## Screening crystals of three elements for a crystal with a given band gap

Among 11 crystals of three elements, we look for a band gap of 4.41 eV, within 0.20 eV, by computing one candidate at a time with WC in GPAW. The geometries stem from an earlier relaxation at the PBE level.

The table below lists the mean atomic mass, which we know in advance for all candidates.

| candidate | structure | mean atomic mass (u) |
|---|---|---|
| ZrHf3O8 | P-1 | 62.89 |
| Cd3SeS2 | P-3m1 | 80.05 |
| SrSnO3 | cubic perovskite | 50.87 |
| Ta2Si3C5 | P3m1 | 50.62 |
| Zr3Sn3N8 | R3 | 52.99 |
| LaCo2B2 | I4/mmm | 55.68 |
| AlIn3O6 | Cm | 46.74 |
| InAlN2 | R-3m | 42.45 |
| Li2HfO3 | C2/c | 40.06 |
| HfGa5Co | P4/mmm | 83.72 |
| AlSb5P6 | Pm | 68.47 |

The choice of candidates follows a trend seen in earlier results for crystals of three elements. In these, a higher mean atomic mass usually comes with a smaller band gap.

For Zr3Sn3N8, the first candidate, the calculation gives 0.93 eV.

The result lies below the target, which points to Li2HfO3 with its lower mean atomic mass of 40.06 u. It yields 4.32 eV.

The crystal thus meets the target of 4.41 eV, and no further candidate is needed.